LiGaS2 (P-3m1): finding the thickness of a film with (10-10) faces for a given band gap

For LiGaS2 (P-3m1), which thickness of a film with (10-10) faces gives a band gap of 1.39 eV, within 0.01 eV? Each run is a PW91 calculation in VASP. The atomic positions and cells were relaxed with PBEsol before this step. The calculations can be done at 9.2, 12.2, 15.3 and 18.3 Å and at no other setting.

The first run is at 9.2 Å. It gives 1.55 eV. A value that is too high at an end setting leaves one direction open. The search takes that direction. 12.2 Å gives 1.45 eV. Right direction, too short a step. So 15.3 Å is next. Result: 1.39 eV. The result is close enough to the target 1.39 eV. No further run is needed.